This study searches for the pressure that brings the change in volume per atom of SrS (rock salt) to -10.99 %, to within 0.40 %, using PBEsol calculations in Quantum ESPRESSO 7.5. Only the settings 2, 4, 6 and 8 GPa were available for the runs.

We start at 2 GPa, where the calculation yields -3.42 %. The opening run sat at one end of the available settings, and the value it produced was too high. The remaining candidates all lie on one side, so 4 GPa comes next. Its result is -6.31 %. According to a straight line through the previous two runs, the target lies at about 7.2 GPa. At 8 GPa, the setting closest to this, the calculation gives -11.01 %. That value is close enough to the target of -10.99 %, and no further runs are needed.